**The biaxial strain in the (0001) plane that gives W2TeSe3 (P3m1) a chosen volume per atom**

At which biaxial strain in the (0001) plane does the volume per atom of W2TeSe3 (P3m1) come to 23.156 Å³, within 0.100 Å³? Calculations with rVV10 in the unnamed code answer this. Runs are possible at -3, -1.5, 0, +1.5 and +3 % only.

The initial setting is 0 %, and the result is 22.592 Å³. So far the result is too low, and stretching a crystal usually gives it more volume. The next run therefore uses +3 % and yields 23.614 Å³. The last two runs, joined by a straight line, point to about +1.7 %. The search takes +1.5 %, the nearest available, and obtains 23.106 Å³. With this result inside the tolerance, the search concludes after three runs.